The question here is at which biaxial strain in the (100) plane the minimum direct gap of Mg2ZnCdO4 (C2/m) reaches 2.104 eV, within 0.004 eV. Calculations with r2SCAN in the unnamed code are used to answer it. The available settings are limited to -2, -1, 0, +1 and +2 %, and no runs are possible between or beyond them.

The search begins at 0 %. The result is 2.071 eV. This is too low, and one run alone does not show which way to go, so a second run is made at +2 %. It gives 1.909 eV.

That step was in the wrong direction. We turn around and run at -1 %, which gives 2.096 eV. The direction was right, but the step was not large enough. A run further on, at -2 %, gives 2.116 eV. The search ends without a setting inside the tolerance. Settings -2 % and -1 % are neighbours, and their results bracket 2.104 eV without either falling within range. Of the two, -1 % comes closest with 2.096 eV. Interpolating linearly between them puts the target at about -1.4 %.